# Matching a desired formation energy within crystals that contain bromine

Among 15 crystals that contain bromine, the one with a formation energy of -1.4054 eV/atom, within 0.0600 eV/atom, was sought. The formation energy was calculated for one candidate at a time with PET-OMat-S in UPET 0.3.1. The following table gives the mean nearest-neighbour distance of the candidates, taken from earlier calculations.

```
candidate             mean nearest-neighbour distance (Å)
Ag2IBr (P4/nmm)                                    2.8761
Rb3BrCl2 (P-6m2)                                   3.3881
Ca6As3Br2Cl (P31m)                                 2.8854
Y2ZnP2Br2 (R3m)                                    2.5750
Y2HgP2Br2 (R3m)                                    2.7178
Y2CdP2Br2 (R3m)                                    2.6870
KYBr2Cl2 (R3m)                                     2.8843
Cs2InSbBrCl5 (I4mm)                                2.9408
Cu2IBr (R3m)                                       2.5211
Cs4Cd3PbBr12 (Im-3m)                               3.0485
VBrN (Cmmm)                                        2.1235
K2MoBr3Cl3 (R3m)                                   2.7184
K2PtBr6 (Fm-3m)                                    2.7755
Cs4PbBr6 (R-3c)                                    3.3126
Sr4H4BrCl3 (I4mm)                                  2.7100
```

Earlier results for crystals that contain bromine show that those with a larger mean nearest-neighbour distance mostly have a lower formation energy. This relation was used to guide the choice of candidates.

The first candidate is Y2HgP2Br2, whose formation energy was calculated as -1.1284 eV/atom. A crystal with a larger mean nearest-neighbour distance was needed after this high value, and Ag2IBr, at 2.8761 Å, was calculated, giving -0.3563 eV/atom. The calculation for Ag2IBr contradicted the rule of thumb by moving away from the target. Other factors besides the mean nearest-neighbour distance are therefore involved, and the search was continued. As the value exceeded the target, Cs4PbBr6, whose mean nearest-neighbour distance is larger at 3.3126 Å, was calculated next and gave -1.7245 eV/atom. This result is too low, so a candidate with a smaller mean nearest-neighbour distance was taken next: Cs4Cd3PbBr12, with a mean nearest-neighbour distance of 3.0485 Å. It gave -1.3947 eV/atom. With this, the sought crystal was found after four runs in total.